**Finding the shear strain between [110] and [001] that gives GaSb (zinc blende) the wanted mean nearest-neighbour distance**

Goal: find the shear strain between [110] and [001] at which the mean nearest-neighbour distance of GaSb (zinc blende) reaches 2.6439 Å, within 0.0020 Å. Calculations with r2SCAN in the unnamed code answer this. We can run at 0, +2.25, +4.5 and +6.75 %, nothing in between.

A first calculation at +6.75 % yields 2.6202 Å. Result too low at the extreme setting used first. Only one side is left to try, starting with +4.5 %: 2.6309 Å. A linear estimate from the last two runs points to about +1.8 %. The closest available setting, +2.25 %, gives 2.6426 Å. Target reached within the tolerance after three runs, so no further runs are needed.

Full run list, in order:

```
strain (%),mean nearest-neighbour distance (Å)
6.75,2.6202
4.5,2.6309
2.25,2.6426
```